### Finding the biaxial strain in the (001) plane that gives HfO2 (P2_1/c) a target minimum direct gap

Goal of this workflow: a minimum direct gap of 5.74 eV (within 0.01 eV) for HfO2 (P2_1/c), reached by adjusting the biaxial strain in the (001) plane. Each run is an mBJ calculation in VASP 6.6.1. We started from structures that had been relaxed with PBE. You can choose from -2, -1, 0, +1 and +2 %. Other settings cannot be run.

The first run, at 0 %, gives 5.67 eV. Since the result falls short and a single run shows no direction, we check +1 % as well. There the value is 5.62 eV.

Going by a straight line through the two latest results, the target should be at roughly -1.4 %. So we take -1 %, the nearest available, and obtain 5.74 eV. This is within the tolerance of the target, so the search stops here.